## Searching crystals of space group C2/m for a target minimum direct gap

Which of 9 crystals of space group C2/m has a minimum direct gap of 1.23 eV, within 0.20 eV? The minimum direct gap is calculated for one candidate at a time. The calculations use PBE in the unnamed code.

For each candidate, the mean nearest-neighbour distance has already been calculated. The values are collected below.

| candidate | mean nearest-neighbour distance (Å) |
|---|---|
| Al2O3 | 1.8032 |
| Si3Ge2 | 2.3895 |
| Y2Si2O7 | 1.7552 |
| AlGaO3 | 1.8197 |
| MgSnO3 | 2.0230 |
| Ta2O5 | 1.8837 |
| BaSnP2O8 | 1.6925 |
| Sr4VAlO8 | 2.0892 |
| Cd3HgO4 | 2.1773 |

Among crystals of space group C2/m, a larger mean nearest-neighbour distance mostly goes with a smaller minimum direct gap. Earlier results show this. We use it to pick the next candidate. The search begins with AlGaO3. The minimum direct gap is 3.32 eV. This lies above the target. A larger mean nearest-neighbour distance should help. Sr4VAlO8 is taken next, with a mean nearest-neighbour distance of 2.0892 Å. The result is 1.34 eV. That is close enough to 1.23 eV. So this crystal is the answer. It took two runs.